This search targets a density of 4.67 g/cm³ (within 0.01 g/cm³) for LiNbO3 (R3c) by varying the pressure. All runs use PBEsol in VASP. I could only run calculations at 0, 1.5, 3 and 6 GPa, so the answer is restricted to these settings.

A first calculation at 1.5 GPa results in 4.73 g/cm³.

At this point my result was too high. It is known that pressure raises the density, so the next setting I chose was 0 GPa, and it yielded 4.67 g/cm³.

This is close enough to 4.67 g/cm³ to meet the tolerance, and I stopped there.